Matching a target electron affinity within single layers

Which of 11 single layers has an electron affinity of 5.0 eV, within 0.1 eV? You calculate the electron affinity for one candidate at a time with PBE in GPAW. Earlier calculations give the band gap for every candidate. We collect these values in the following table.

\begin{tabular}{lr}
\hline
candidate & band gap (eV) \\
\hline
SbI3 & 2.225 \\
Bi4Se3O3 & 0.680 \\
MnNiP2S6 & 0.179 \\
Ga2S3 & 0.568 \\
AlGa5Te5Se & 1.378 \\
MgCdHg2Br8 & 2.213 \\
BiSbI6 & 2.317 \\
GaSb3Te4Se2 & 0.578 \\
Y2Ge2S5 & 1.075 \\
BiSb5S9 & 0.650 \\
BaSn2PbF8 & 4.352 \\
\hline
\end{tabular}

We pick candidates with a simple rule that holds for single layers: a larger band gap usually comes with a smaller electron affinity.

First you compute GaSb3Te4Se2 and get 4.3 eV. The result lies below the target. You move to a smaller band gap and pick MnNiP2S6 (0.179 eV), which yields 5.1 eV. That matches the target of 5.0 eV, and the search ends after two runs.